The question addressed by these PET-OMAD-S calculations in UPET 0.3.1 is at which biaxial strain in the (10-10) plane the mean nearest-neighbour distance of AuPd (R-3m) equals 2.7948 Å, within a tolerance of 0.0010 Å. Runs can be performed at -1.5, -1, -0.5 and 0 %, and at no settings in between.

We start at 0 %, where the calculation yields 2.8038 Å. At this point the result is too high. It is known that stretching a crystal usually moves its atoms apart. This points the search toward −0.5 %, where the value is 2.7942 Å. This meets the target of 2.7948 Å within the tolerance, so the search stops after two runs. An interpolation between the calculated points places the exact value of 2.7948 Å at about −0.469 %.